**Finding the biaxial strain in the (0001) plane for a set strain normal to the plane in MgTe (wurtzite)**

At which biaxial strain in the (0001) plane does the strain normal to the plane of MgTe (wurtzite) come to 0.4 %, within 0.1 %? Calculations with PET-OMat-S in UPET answer this. Only the settings -1, -0.5, +0.5 and +1 % are available for this search.

The search begins at -1 %, which yields 0.8 %. The current value is too high. It is known that a crystal that is stretched in a plane usually gets thinner across it. This points the search to -0.5 %, and the run there gives 0.4 %. This lies within the tolerance, so the search stops here.